Finding the biaxial strain in the (001) plane that gives Cr2FeO4 (spinel) its target strain normal to the plane

At which biaxial strain in the (001) plane does the strain normal to the plane of Cr2FeO4 (spinel) hit -2.192 %, within 0.200 %? We find out by running PBEsol calculations in the unnamed code. We can run the calculations at -2, -1, +1 and +2 % and at no other settings.

Our first run is at -2 %. It comes out at 2.302 %. So far the result is too high. We know that a crystal that is stretched in a plane usually gets thinner across it, so that points to -1 % as the next setting. It gives 1.156 %. A linear estimate from the last two points puts the target near +1.9 %, so we run the closest setting, +2 %, and get -2.325 %. Close enough to the target of -2.192 %, so we are done after three runs.